## Cs2SnI5Cl (I4mm): steering its density with the pressure

At which pressure does the density of Cs2SnI5Cl (I4mm) reach 5.3 g/cm³, to within 0.1 g/cm³? Calculations with PET-OMat-S in UPET answer the question. The available runs cover 0, 1, 2 and 4 GPa and nothing in between.

A first run at 1 GPa returns 4.6 g/cm³. The value so far is too low. Since pressure raises the density, the next setting to try is 4 GPa, which gives 5.3 g/cm³. The run at 4 GPa gives 5.3 g/cm³, close enough to 5.3 g/cm³, and the search ends after two runs.